## Screening crystals of space group P3m1 that contain carbon by minimum direct gap

The task: among 12 crystals of space group P3m1 that contain carbon, find one with a minimum direct gap of 2.86 eV, within 0.08 eV. Each candidate takes a PBE calculation in the unnamed code, run one after another.

From earlier calculations we already know the volume per atom for each candidate:

| candidate | volume per atom (Å³) |
|---|---|
| SiC7 | 6.87 |
| TiSi3C4 | 11.16 |
| ZrZnSeC | 19.97 |
| Hf2Si3C5 | 12.68 |
| Zr2Si3C5 | 12.83 |
| HfSi3C4 | 11.82 |
| Si4SnC5 | 11.60 |
| Si3PbC4 | 12.33 |
| MgZrSeC | 22.32 |
| Si4GeC5 | 10.83 |
| Si5SnC6 | 11.42 |
| Ti2Si3C5 | 11.56 |

In earlier results for crystals of space group P3m1 that contain carbon, the minimum direct gap mostly falls as the volume per atom rises, so a larger volume per atom points to a smaller minimum direct gap. This guides our choice.

Starting with Hf2Si3C5, we get a minimum direct gap of 1.17 eV.

Since the value is too low, the next candidate has a smaller volume per atom: SiC7 with 6.87 Å³, giving 3.32 eV.

The result is above the target, so we move to a larger volume per atom. The crystal Si4GeC5, at 10.83 Å³, gives 2.85 eV.

That is close enough to the target of 2.86 eV, so this crystal is the answer.